Here we look for a crystal among 12 point defects in crystals that contain nitrogen with a change in volume per atom of 8.340 %, within 0.200 %, calculating the change in volume per atom with MACE-MPA-0 in MACE candidate by candidate. The table below lists the distance to the site's neighbours of each candidate, taken from earlier calculations.

```
candidate   crystal structure                      defect  mean distance to neighbours (Å)
Th2BrN2Cl              P2_1/m  Te-doped, cell of 24 atoms                            3.765
Ta4N5                    I4/m   P-doped, cell of 36 atoms                            2.357
Si2GeN4                 I-42d  Ga-doped, cell of 28 atoms                            1.916
Zr3CN2                  P-3m1  Ta-doped, cell of 24 atoms                            2.226
Sc3Ga2InN6                 Cm   O-doped, cell of 24 atoms                            2.285
GaN                  wurtzite  Pt-doped, cell of 36 atoms                            2.095
TiMoN2                  P-6m2                    11.1% Sb                            2.228
Ge2SiN4                    Cc  Ga-doped, cell of 28 atoms                            1.930
Ga2PN                     R3m   S-doped, cell of 28 atoms                            2.493
Si2N2O                 Cmc2_1   B-doped, cell of 30 atoms                            1.566
Zr7HfN8                  C2/m  Bi-doped, cell of 32 atoms                            2.443
HfTi2CN2               I4/mmm  Sn-doped, cell of 30 atoms                            2.253
```

For point defects in crystals that contain nitrogen, earlier results point to a simple pattern: the distance to the site's neighbours and the change in volume per atom tend to rise together. A larger distance to the site's neighbours mostly means a larger change in volume per atom, and the choice follows from that. First up is S-doped Ga2PN, with a result of 4.405 %. To bring the value up, a crystal with a larger distance to the site's neighbours is needed. Te-doped Th2BrN2Cl, with a distance to the site's neighbours of 3.765 Å, gives 8.285 %. This is the crystal that was being looked for, so the search ends here.